## Screening crystals that contain nitrogen by shear modulus

This page tracks a search among 10 crystals that contain nitrogen. The goal is a shear modulus of 87.09 GPa, give or take 4.00 GPa. Candidates are calculated one by one with SevenNet-l3i5 in SevenNet. The table below shows the formation energy for each candidate. These values come from earlier calculations.

\begin{tabular}{lrr}
\hline
candidate & structure & formation energy (eV/atom) \\
\hline
HfTi4CrN6 & P3m1 & -1.52 \\
YScIn2N4 & P-1 & -0.77 \\
AlGa5SbN5 & Cm & -0.24 \\
Sc5Ga2N7 & C2/m & -1.40 \\
ScZr3HfAlN2 & P3m1 & -1.04 \\
Sc6AlN7 & C2/m & -1.80 \\
YScAlN3 & P2\_1 & -1.55 \\
Cr2FeRuN & P4/mmm & -0.15 \\
Na3Ga2In3N6 & P-6 & 0.15 \\
ScAlGaN3 & Cmcm & -1.01 \\
\hline
\end{tabular}

We pick candidates using earlier results for crystals that contain nitrogen. In that group, a higher formation energy mostly means a lower shear modulus. We start with Cr2FeRuN. The result is 34.45 GPa. Too low. We move to a lower formation energy and try ScAlGaN3 (-1.01 eV/atom). The result is 123.54 GPa. From a linear estimate, the target sits at a formation energy of about -0.66 eV/atom. YScIn2N4 (-0.77 eV/atom) is the closest candidate left. We get 84.93 GPa. This is the crystal the search was after. It took three runs to find it.